## Finding a crystal among lead-doped crystals that has the wanted maximum gap near the Fermi level

Question: which of 12 lead-doped crystals reaches a maximum gap near the Fermi level of 4.205 eV, to within 0.100 eV? Candidates are run one after another with HSE06 in the unnamed plane-wave code. From earlier calculations, the candidates have the following values of distance to the site's neighbours:

| candidate | crystal structure | defect | mean distance to neighbours (Å) |
|---|---|---|---|
| AgGaS2 | I-42d | Pb-doped, cell of 64 atoms | 2.640 |
| AlAgO2 | R-3m | Pb-doped, cell of 28 atoms | 2.192 |
| HgS | zinc blende | Pb-doped, cell of 32 atoms | 2.810 |
| NbGaO4 | C2/m | Pb-doped, cell of 36 atoms | 2.264 |
| In2Si2O7 | C2/m | Pb-doped, cell of 33 atoms | 2.346 |
| Sr4SnO6 | R-3c | Pb-doped, cell of 44 atoms | 2.183 |
| Ca2SnO4 | Pbam | Pb-doped, cell of 28 atoms | 2.184 |
| CdGeP2 | I-42d | Pb-doped, cell of 40 atoms | 2.803 |
| CaSnO3 | R-3 | Pb-doped, cell of 40 atoms | 2.170 |
| SrAl4O7 | C2/c | Pb-doped, cell of 48 atoms | 2.182 |
| Zn2GeSnAs4 | I-4 | Pb-doped, cell of 40 atoms | 2.681 |
| ZnGeAs2 | I-42d | Pb-doped, cell of 40 atoms | 2.663 |

Since earlier results for lead-doped crystals show a larger distance to the site's neighbours mostly going with a smaller maximum gap near the Fermi level, the search follows that pattern when choosing candidates.

1. The first candidate is Pb-doped HgS, with a maximum gap near the Fermi level of 0.794 eV.
2. That is too low, so next comes a crystal with a smaller distance to the site's neighbours: Pb-doped SrAl4O7, at 2.182 Å. It gives 2.420 eV.
3. The result is below the target, so the next candidate should have a smaller distance to the site's neighbours. Pb-doped CaSnO3, with 2.170 Å, comes out at 4.256 eV.

This is the crystal the search was after, found after three runs.